Goal: the biaxial strain in the (001) plane at which the phonon-limited electron mobility at 300 K normal to the strained plane of GaAs (zinc blende) reaches 15975 cm²/(V s), within 300 cm²/(V s). Calculations with PBEsol in Quantum ESPRESSO 7.5 answer this. Mobilities combine HSE06 bands (VASP) with GGA electron–phonon couplings (Quantum ESPRESSO). Only the settings 0, +1.5, +3 and +4.5 % are available for runs.

Starting at +3 % gives 12578 cm²/(V s). This falls short of the target. To learn the direction, we run at 0 % and get 9152 cm²/(V s). That step increased the distance to the target. The next run, at +4.5 % on the other side, gives 15968 cm²/(V s). That lies within tolerance of the target of 15975 cm²/(V s). The search ends after three runs.